### Screening of crystals that contain aluminium for a target minimum optical phonon frequency

To identify a crystal with a minimum optical phonon frequency of 142.5 cm⁻¹ (tolerance 4.0 cm⁻¹) among 12 crystals that contain aluminium, HSE06 calculations were run in the unnamed plane-wave code for one candidate at a time. For all candidates, the mean atomic mass had been determined previously. The values are listed below.

| candidate | structure | mean atomic mass (u) |
|---|---|---|
| Nb4Al3 | P6/mmm | 64.7 |
| AlIn3N4 | P-43m | 53.4 |
| AlWS4 | C2/m | 56.5 |
| AlIn3Sb3N | P3m1 | 93.8 |
| Al4Co2RhRu | I4/mmm | 53.7 |
| Zr3Al3Cu2Rh | P-62m | 65.0 |
| Zr3Al3NiCu2 | P-62m | 60.0 |
| Al4Ni3Ru | P4/mmm | 48.1 |
| Ta2Al3Rh | P6_3/mmc | 91.0 |
| AlWO4 | Cmmm | 45.8 |
| NbAl5Co4 | P4/mmm | 46.4 |
| Al4Co2CuRu | I4/mmm | 48.8 |

For crystals that contain aluminium, previous results indicated that a higher mean atomic mass was mostly accompanied by a lower minimum optical phonon frequency. This trend was used to choose the next candidate. For AlWO4, the first crystal calculated, the result was 168.1 cm⁻¹. The next candidate, AlWS4, was chosen for its higher mean atomic mass of 56.5 u, because the previous value was too high. It gave 83.1 cm⁻¹. According to a linear estimate, the target corresponded to a mean atomic mass of about 49.0 u. The next candidate was Al4Co2CuRu (48.8 u), which gave 140.9 cm⁻¹. This value agreed with the target of 142.5 cm⁻¹ within the tolerance, and the crystal was taken as the one sought.